Our goal is a crystal with a formation energy of -0.926 eV/atom, within 0.030 eV/atom, chosen from 12 crystals of space group C2 that contain phosphorus. The calculations use PET-OMAD-S in UPET 0.3.1, and we run them for one candidate at a time. For each candidate, the volume per atom is already known from earlier calculations. The table that follows lists them.

```
candidate     volume per atom (Å³)
Ga6Sb2AsP3                   23.08
In7As2P5                     26.17
Al4GaInAs2P4                 21.94
Al2Ga4As3P3                  21.45
Al2In2SbAs2P                 26.05
AlIn3As2P2                   25.33
Zn2Sn2Sb3P                   28.45
Ta3Nb3P4N2                   13.99
AlIn4SbAs2P2                 26.90
Ta2Nb2AsP3                   15.93
Ta4AsP3                      15.86
Zn2Sn2SbP3                   24.13
```

Earlier results for crystals of space group C2 that contain phosphorus show that those with a larger volume per atom mostly have a higher formation energy as well. We can use this to guide our choice among the candidates. To begin, we calculate Al2In2SbAs2P and obtain a formation energy of -0.264 eV/atom. The result is above the target. Moving to a smaller volume per atom leads to Ta4AsP3, whose volume per atom is 15.86 Å³. The calculation gives -0.912 eV/atom. This matches the target of -0.926 eV/atom, so this crystal is the one we were looking for. The search took two runs.